Screening crystals of four elements for a target Young's modulus

The task is to find, among 9 crystals of four elements, one with a Young's modulus of 270.5 GPa, within 10.0 GPa. Candidates are calculated one after another with PET-MAD-S 1.6 in UPET 0.3.1. For each candidate, the mean nearest-neighbour distance is available from earlier calculations:

| candidate | mean nearest-neighbour distance (Å) |
|---|---|
| CaMgNF (I-4m2) | 2.248 |
| InCuAgAu (P4/mmm) | 2.778 |
| Si8GeSnC10 (P1) | 1.899 |
| GaIn3Sb3P (R3m) | 2.594 |
| GaInC3N6 (R3c) | 1.383 |
| GaIn3Sb3P (Pmm2) | 2.686 |
| MgZnSeS (P3m1) | 2.434 |
| In3AsPN (P3m1) | 2.371 |
| NbV2CN2 (Pm) | 1.964 |

Among crystals of four elements, a larger mean nearest-neighbour distance has mostly gone with a lower Young's modulus in earlier results. This guides which candidate to try next.

We start with CaMgNF, which gives 135.9 GPa. The value is too low. Si8GeSnC10, whose mean nearest-neighbour distance is smaller at 1.899 Å, comes next and gives 385.6 GPa. A linear estimate from the last two results places the target near a mean nearest-neighbour distance of 2.060 Å. The nearest remaining candidate is NbV2CN2 (1.964 Å), which yields 380.3 GPa. After three runs, we stop the search without having found the crystal we were looking for. The rule we followed, together with the values obtained so far, places the wanted mean nearest-neighbour distance between 1.964 Å and 2.248 Å. No candidate left on the list lies in that interval. The nearest value we obtained was 380.3 GPa, for NbV2CN2.